Search over biaxial strain in the (100) plane for a target median optical transition energy in Ge (P4_32_12)

We search for the biaxial strain in the (100) plane at which the median optical transition energy of Ge (P4_32_12) reaches 2.00 eV within 0.01 eV, computing each run with PBEsol in GPAW. We restrict the calculations to the settings -1.5, 0, +1.5 and +3 %, since the setup admits no others.

The first run, at +3 %, gives 1.86 eV. The first run uses the outermost setting and returns a value that is too low, so every remaining candidate lies on one side of it. The next run uses +1.5 % and gives 1.94 eV.

A straight line through the last two runs reaches the target at about +0.4 %. The nearest available setting is 0 %, and it gives 2.00 eV. With this result inside the tolerance around the target of 2.00 eV, the search concludes after three runs.